Among 11 films with (010) faces that contain tin, we seek a work function of 4.47 eV, allowing a deviation of 0.02 eV. Calculations with PBE in the unnamed plane-wave code proceed one candidate at a time.

The table below lists the mean nearest-neighbour distance for every candidate, taken from earlier calculations.

| candidate | crystal structure | film | mean nearest-neighbour distance (Å) |
|---|---|---|---|
| Cu2Au2SiSn3(010) | – | 11 Å, Si at the surface | 2.60 |
| SnPbTe2(010) | C2/m | 6.9 Å | 3.14 |
| Ni4Si2GeSn(010) | – | 12 Å, Sn at the surface | 2.32 |
| AuPtGe4Sn4(010) | – | 12 Å, Ge at the surface | 2.76 |
| AuPtSn8(010) | C222 | 11.8 Å | 2.82 |
| AuPtSn4Pb4(010) | – | 12 Å, Pb at the surface | 2.85 |
| NiAuSn8(010) | C222 | 11.6 Å | 2.73 |
| In4AuPdSn4(010) | – | 12 Å, In at the surface | 2.84 |
| CuAuSn2(010) | Imm2 | 16.0 Å | 2.67 |
| CoAgSn2(010) | Pmn2_1 | 20.7 Å | 2.66 |
| InCu2Au2Sn3(010) | – | 11 Å, In at the surface | 2.67 |

The choice of the next candidate follows a trend seen in earlier results for films with (010) faces that contain tin: a larger mean nearest-neighbour distance mostly comes with a smaller work function.

We begin with NiAuSn8(010), which gives 4.06 eV.

Since the result falls short of the target, the next candidate has a smaller mean nearest-neighbour distance. We take Cu2Au2SiSn3(010) (2.60 Å) and find 4.70 eV.

A linear estimate from the last two results places the target near a mean nearest-neighbour distance of 2.65 Å. We take CoAgSn2(010), the closest of those left at 2.66 Å, and obtain 4.47 eV.

This is the crystal the search looks for, and the search ends after three runs.